A screen of films that contain tantalum for a chosen work function

Among 9 films that contain tantalum, one with a work function of 3.46 eV, within 0.03 eV, was searched for by calculating candidates one by one with PBEsol in the unnamed code. Below, the candidates are listed together with their mean nearest-neighbour distance, taken from earlier calculations.

```
candidate       crystal structure    film  mean nearest-neighbour distance (Å)
ZrTa4C5(100)                 C2/m  18.3 Å                                2.156
TaNbP2(100)                  Imm2   8.3 Å                                2.458
Ta2V3CN4(110)              I4/mmm   4.2 Å                                2.045
Ta5W4Mo(110)               P4/mmm   9.1 Å                                2.722
TaCo2Cu(11-20)               P3m1   8.0 Å                                2.379
TiTaWC3(11-20)               P3m1   4.6 Å                                2.093
TaW6(001)                    C2/m   7.0 Å                                2.618
Ta5RuW4(110)               P4/mmm   9.0 Å                                2.691
TaTeS(001)                  I-4m2  15.7 Å                                2.549
```

In earlier results for films that contain tantalum, those with a larger mean nearest-neighbour distance were mostly found to have a larger work function, and the candidates were selected accordingly.

We began with TaW6(001), whose work function comes out as 4.14 eV.

With the value above the target, we turned to ZrTa4C5(100), whose mean nearest-neighbour distance is smaller at 2.156 Å, giving 4.47 eV.

The result for ZrTa4C5(100) moved away from the target, contrary to the rule of thumb, so the mean nearest-neighbour distance is evidently not the only factor. The search continues. Being too high, the value calls for a smaller mean nearest-neighbour distance. For Ta2V3CN4(110), with 2.045 Å, the result is 3.48 eV.

Since its value matches the target of 3.46 eV within the tolerance, this crystal is the one that was looked for.